We determine the biaxial strain in its plane at which the minimum direct gap of GeS (single layer) reaches 1.542 eV within 0.030 eV, using PBE calculations in CP2K 2026.2. Runs are available at -3, -1.5, 0, +1.5 and +3 % and at no intermediate values.

We start at 0 % and obtain 1.893 eV. The value exceeds the target. Since a single run gives no direction, we try −1.5 % next, obtaining 1.733 eV. Following a straight line through the latest pair of runs points to roughly −3.3 %. The calculation at −3 % returns 1.555 eV. Since this matches the target of 1.542 eV within the tolerance, no further runs are needed.

For reference, each run is given below in chronological order.

```
strain (%),minimum direct gap (eV)
0,1.893
-1.5,1.733
-3,1.555
```